Finding a target shear modulus among crystals of space group P-3m1

Which of 11 crystals of space group P-3m1 has a shear modulus of 117 GPa, within 5 GPa? The shear modulus is calculated for one candidate at a time with PBE in Quantum ESPRESSO. Earlier calculations give the volume per atom of each candidate. They are listed below.

```
candidate  volume per atom (Å³)
AlInCu2S4                21.080
Rb2TiF6                  17.346
KTlI2                    45.699
TiTl2F6                  17.480
Sc2AlN3                  10.485
YIn2N3                   13.611
YAl2N3                   10.514
CdSn2S3                  23.665
KTlCl2                   33.477
La2O3                    16.682
KTlBr2                   38.177
```

Among crystals of space group P-3m1, those with a larger volume per atom mostly have a lower shear modulus. The search uses this as a guide.

Starting with Sc2AlN3 gives 147 GPa. This is too high. A crystal with a larger volume per atom is next: TiTl2F6, with 17.480 Å³. It gives 5 GPa. A linear estimate from the last two results gives a volume per atom of about 11.963 Å³. The closest remaining candidate is YAl2N3, at 10.514 Å³. The result is 119 GPa. That is close enough to 117 GPa. This crystal is the one looked for.